The task is to find which of 10 crystals of space group P-4m2 that contain nitrogen has a formation energy of -1.146 eV/atom, to within 0.030 eV/atom. The formation energy is calculated for one candidate at a time with PBE in SIESTA.

Earlier calculations give the following values of volume per atom for the candidates.

```json
[
  {"candidate": "RbTiCuN2", "volume per atom (Å³)": 17.029},
  {"candidate": "RbMnCuN2", "volume per atom (Å³)": 16.658},
  {"candidate": "ScBN2", "volume per atom (Å³)": 9.854},
  {"candidate": "AlBN2", "volume per atom (Å³)": 8.221},
  {"candidate": "Al2PN", "volume per atom (Å³)": 15.220},
  {"candidate": "RbTaCuN2", "volume per atom (Å³)": 18.488},
  {"candidate": "GaAlN2", "volume per atom (Å³)": 11.272},
  {"candidate": "Ga2PN", "volume per atom (Å³)": 16.211},
  {"candidate": "ScGaN2", "volume per atom (Å³)": 13.342},
  {"candidate": "ScInN2", "volume per atom (Å³)": 15.501}
]
```

Past results for crystals of space group P-4m2 that contain nitrogen suggest that a larger volume per atom mostly means a higher formation energy, and this is used to guide the search.

First candidate: Al2PN, giving a formation energy of -0.798 eV/atom.

Being too high, this points towards a smaller volume per atom. The candidate GaAlN2, with a volume per atom of 11.272 Å³, gives -1.052 eV/atom.

From the last two results, a linear estimate puts the target at a volume per atom of roughly 9.811 Å³. Among those left, ScBN2 is nearest with 9.854 Å³. It yielded -0.915 eV/atom.

ScBN2 went the wrong way, against the expected trend. Evidently the volume per atom does not decide the matter alone. Since the value is too high, the search moves to a smaller volume per atom and takes AlBN2 (8.221 Å³), which yields -1.167 eV/atom.

This crystal fits the target, and the search stops here.